The question here is which pressure brings the mean nearest-neighbour distance of WMo3S8 (Pmm2) to 2.400 Å within 0.001 Å, and we address it with PBE+D3(BJ) in VASP. Runs were possible at 0, 1.5, 3 and 4.5 GPa and at no other settings, which limits the question to these points.

Starting at 3 GPa, the calculation returns 2.391 Å. The value so far was too low. Because pressure usually brings the atoms closer together, the next run used 0 GPa, which gave 2.400 Å. This lies within the tolerance, so the search ends here.